Among 8 crystals of space group I-4m2 that contain phosphorus, a crystal with a band gap of 0.27 eV, to within 0.04 eV, was sought. Candidates were calculated one after another with WC, using FLEUR. The crystal structures had been relaxed beforehand with PBE. Values of the mean atomic mass, already known for every candidate, are given in the table below.

| candidate | mean atomic mass (u) |
|---|---|
| In3Sb2P | 103.2 |
| Ga3AsP2 | 57.7 |
| InP | 72.9 |
| In3AsP2 | 80.2 |
| Al2TlP3 | 58.5 |
| Al3AsP2 | 36.3 |
| In2TlP3 | 87.8 |
| Ga2TlP3 | 72.8 |

In earlier results for crystals of space group I-4m2 that contain phosphorus, crystals whose mean atomic mass was higher mostly had a smaller band gap. Candidates were chosen with this in mind.

1. The first calculation, for In2TlP3, yielded 0.00 eV.
2. The value lay below the target, so the search moved to a lower mean atomic mass. For In3AsP2, with 80.2 u, the calculation gave 0.00 eV.
3. To raise the result, a candidate with a lower mean atomic mass was selected, namely Ga2TlP3 (72.8 u). It gave 0.23 eV.

With this result the search was complete, as the crystal met the target.